The question addressed here is which biaxial strain in the (110) plane yields a density of 4.51 g/cm³ for CdGeP2 (I-42d), within 0.01 g/cm³. It is answered by PET-OMAD-S calculations in UPET 0.3.1. The settings accessible to the calculations are restricted to 0, +0.8, +1.6 and +2.4 %.

The search is started at +0.8 %, which yields 4.59 g/cm³. It is known that stretching a crystal usually lowers its density. With the value so far too high, +1.6 % was therefore calculated next, giving 4.54 g/cm³. The straight line through the two latest values crosses the target at roughly +2.08 %. Accordingly, +2.4 % is chosen as the nearest available setting, and 4.49 g/cm³ is obtained. Neither +1.6 % nor +2.4 % gives a result within the tolerance of the target, although these neighbouring settings bracket 4.51 g/cm³. The closest result is that of +2.4 %, 4.49 g/cm³. By linear interpolation, the target would be reached at about +2.08 %.